It is asked which of 11 crystals that contain carbon has a band gap of 1.491 eV, within 0.060 eV. The band gap is calculated with LDA in Elk 10.4.9 for one candidate at a time. All calculations were performed on structures that had been relaxed with PBE+D3(BJ) beforehand. The following table gives the mean atomic mass of the candidates, which is available before any calculation is made.

| candidate | structure | mean atomic mass (u) |
|---|---|---|
| Li2Be2TeC | P4mm | 29 |
| Be3CS | P3m1 | 14 |
| GeC | P6_3/mmc | 42 |
| SiC | P6_3/mmc | 20 |
| Li2Be2SeC | P4mm | 20 |
| Ba3C | P6_3/mcm | 106 |
| Ge2CO2 | I-4m2 | 38 |
| SnC | P6_3/mmc | 65 |
| SiCO4 | Cmmm | 17 |
| GeC | R-3m | 42 |
| LiHgB2C2 | P-3m1 | 42 |

For crystals that contain carbon, a higher mean atomic mass has mostly been found to go with a smaller band gap in earlier results, and the choice of the next candidate is guided accordingly.

1. For the first candidate, SiC, the calculation gives 0.889 eV.
2. This result is too low, so a crystal with a lower mean atomic mass is taken next: Be3CS, with a mean atomic mass of 14 u. It gives 1.467 eV.

With this, the crystal that was sought has been found.